For WO3 (ReO3 type), the task is to locate the strain along [110] under uniaxial stress that gives a minimum direct gap of 1.62 eV, with a tolerance of 0.01 eV. The runs are done with revPBE in Elk 10.4.9. The geometries entering these calculations come from an earlier relaxation with PBEsol. Runs exist for -3, -2, -1 and 0 % and for no other settings, so the question has to be answered on this grid.

The first run, at 0 %, gives 1.71 eV.

Since the first run, made at the end of the range, gave a value that was too high, every setting that could lower it lies on the same side. We take -2 % next and find 1.61 eV. This agrees with the target within the tolerance, which concludes the search.